Screening crystals of space group I-4m2 by elastic constant C11

We are looking among 10 crystals of space group I-4m2 for one with an elastic constant C11 of 76.92 GPa, give or take 3.00 GPa. Candidates are calculated one by one with PET-MAD-S 1.6 in UPET. The volume per atom for each candidate is already known from earlier calculations:

| candidate | volume per atom (Å³) |
|---|---|
| Al2GaAsP2 | 21.20 |
| In2CuPS2 | 22.64 |
| MgGaIn | 24.07 |
| MgZn4Te5 | 29.48 |
| AlIn2As3 | 26.44 |
| AlIn2P3 | 23.86 |
| Zn3Be2Se4S | 19.77 |
| AlIn2Sb3 | 33.04 |
| Ga2CuAsS2 | 20.10 |
| AlIn2N3 | 13.66 |

Within crystals of space group I-4m2, the elastic constant C11 is mostly lower when the volume per atom is larger, based on earlier results. We lean on that here. The first candidate is Zn3Be2Se4S, and its elastic constant C11 comes out at 126.99 GPa. The result is above target, so a larger volume per atom is called for. AlIn2P3 has 23.86 Å³ and comes out at 123.85 GPa. Too high. Next is AlIn2As3, whose volume per atom is larger at 26.44 Å³, and it gives 105.93 GPa. From the last two runs, a linear estimate suggests a volume per atom near 30.62 Å³. MgZn4Te5 is closest among the rest at 29.48 Å³, and it comes out at 78.59 GPa. This crystal fits the requirement, which wraps up the search after four runs.